This section looks for the biaxial strain in the (10-10) plane that gives MgZnO2 (P3m1) a mean nearest-neighbour distance of 2.0784 Å, allowing a tolerance of 0.0020 Å. The calculations were carried out with r2SCAN in the unnamed code. In practice, runs were possible at the following settings and no others: -3, -2, -1 and 0 %.

The first run, at 0 %, gives 2.1101 Å.
It is known that stretching a crystal usually moves its atoms apart. As the result up to this point was too high, this pointed towards −2 %, which gave 2.0780 Å.
The run at −2 % gives 2.0780 Å, close enough to 2.0784 Å, and the search stopped here after two runs.
An interpolation between the runs suggests that exactly 2.0784 Å corresponds to about −1.98 %.